Which strain along [010] under uniaxial stress gives Si2CO6 (C2) the right band gap

So, for Si2CO6 (C2): which strain along [010] under uniaxial stress brings its band gap to 6.878 eV, to within 0.008 eV? We'll work it out with r2SCAN, using VASP. Before any of this, the crystal structures were relaxed using PBE. The runs are limited to -2, -1, 0, +1 and +2 %, with nothing in between.

Our first run is at 0 %, and it comes out at 6.808 eV. We're under the target. To see which way things go, we try +1 %, and that gives 6.768 eV. The linear estimate from the last two runs puts the target at about −1.8 %. At −2 %, the nearest option, we get 6.880 eV. That lands inside the tolerance around the target of 6.878 eV, so we stop.

Here are all the runs from above, in the order we did them.

```
strain (%),band gap (eV)
0,6.808
1,6.768
-2,6.880
```